Calculations with r2SCAN in VASP are used to determine the pressure at which AlGaIn4As6 (Cm) reaches a mean nearest-neighbour distance of 2.5448 Å, allowing a deviation of 0.0020 Å. Calculations are available only at 0, 1, 2, 3 and 4 GPa, so the answer can be given only in terms of these settings.

The first run, at 0 GPa, gives 2.5576 Å. The value obtained so far is too high, and since pressure usually brings the atoms closer together, the next run was placed at 1 GPa, which gave 2.5444 Å. The result is thus within the tolerance, which concludes the search after two runs.